The task is to find the share of K replaced by Rb that gives K2HgO2 (I4/mmm) a lattice parameter a of 4.012 Å. The result may differ from the target by 0.010 Å. Each run uses PBEsol in VASP. We can run calculations at the following settings only: 0, 25, 50, 75 and 100 %.

At 100 %, the first run gives 4.120 Å. With the starting setting at the edge of what is available and its result above the target, the search can only proceed in one direction. It moves to 75 %, where the calculation returns 4.071 Å.

By a linear estimate, the target lies at about 45 %. We take the nearest available setting, 50 %. The result is 4.013 Å. This value is close enough to 4.012 Å. The search ends after three runs.